**Finding a target formation energy among crystals that contain tin**

The goal here is to find, among 13 crystals that contain tin, one with a formation energy of -2.5169 eV/atom, within 0.1000 eV/atom. Candidates were calculated one after another with PBEsol in Quantum ESPRESSO. Earlier calculations give the following values of volume per atom for the candidates.

```
candidate            volume per atom (Å³)
CuPd2Sn (Heusler)                   15.11
La5Sn3Cl (P6_3/mcm)                 29.64
TiSnO4 (I-4m2)                      12.68
TiSi2SnO8 (I-4m2)                   10.15
Ge4SnTe5 (Cm)                       27.08
Cu2SnPbTe4 (I-4)                    31.98
Cd2GeSnO6 (R3)                      11.34
SiGe2Sn (P3m1)                      24.80
Sr2RuSnO6 (C2/m)                    12.65
Ge2SnPb (P-4m2)                     30.14
GeSn (NiAs type)                    23.80
Hf5SnN6 (C2/m)                      12.06
MgAgPdSn (F-43m)                    17.44
```

Among crystals that contain tin, a larger volume per atom has mostly gone with a higher formation energy in earlier results, and the search uses this.

The search begins with Hf5SnN6, which gives -1.4176 eV/atom. The result lies above the target. We therefore moved to a smaller volume per atom and tried TiSi2SnO8 (10.15 Å³), which gives -2.5309 eV/atom. That matches the target of -2.5169 eV/atom, and the search ends with this crystal.